Calculations with VASP at the PBE level were carried out candidate by candidate to find which of 9 crystals of space group R3m has a density of 3.989 g/cm³ within 0.100 g/cm³.

The table below gives the known mean atomic mass for all candidates.

\begin{tabular}{lr}
\hline
candidate & mean atomic mass (u) \\
\hline
In5As3P2 & 86 \\
AlAuSeS & 84 \\
InB6Sb7 & 74 \\
VGaC2 & 36 \\
Al3BSb3As & 66 \\
GaAl3As4 & 56 \\
Ga3InSb2N2 & 74 \\
Hf2TaNbC2N2 & 85 \\
Nb3V3Mn2 & 68 \\
\hline
\end{tabular}

Since earlier results for crystals of space group R3m show that a higher mean atomic mass mostly goes with a higher density, the candidates are chosen with this in mind. We began with AlAuSeS, whose density comes out as 7.359 g/cm³. Being too high, this led us to a candidate with a lower mean atomic mass, namely Al3BSb3As (66 u), for which the calculation gives 4.314 g/cm³. The value lies above the target, and the next candidate, GaAl3As4, has a lower mean atomic mass of 56 u. It yields 3.962 g/cm³. This matches the target of 3.989 g/cm³ within the tolerance, so this crystal is the one in question.